## Target effective electron mass within a group of crystals of space group Pmmm that contain chlorine

Search over 8 crystals of space group Pmmm that contain chlorine for an effective electron mass of 0.13 mₑ, within 0.03 mₑ. Method: PBE. Program: GPAW 26.7.0. One candidate per run. The table below gives the minimum direct gap of every candidate. These values come from earlier calculations.

```
candidate     minimum direct gap (eV)
Cs2SnPbICl5                      1.19
Cs2Sn2I3Cl3                      0.32
CsPbI2Cl                         2.42
Cs2Pb2I3Cl3                      1.30
CsSnI2Cl                         1.80
CsGeI2Cl                         2.01
Rb2Sr2I3Cl3                      3.72
Cs2Sn2Br3Cl3                     0.61
```

For crystals of space group Pmmm that contain chlorine, minimum direct gap and effective electron mass mostly rise together: a larger minimum direct gap, a larger effective electron mass. This guides which candidate comes next. Starting with CsSnI2Cl gives an effective electron mass of 0.78 mₑ. Too high. Next is a crystal with a smaller minimum direct gap, Cs2Sn2I3Cl3 at 0.32 eV. Result: 0.09 mₑ. By a straight line through the two latest results, the target lies near a minimum direct gap of 0.41 eV. Cs2Sn2Br3Cl3 is closest among the rest, at 0.61 eV, and gives 0.13 mₑ. Cs2Sn2Br3Cl3 meets the target with 0.13 mₑ. The search took three runs.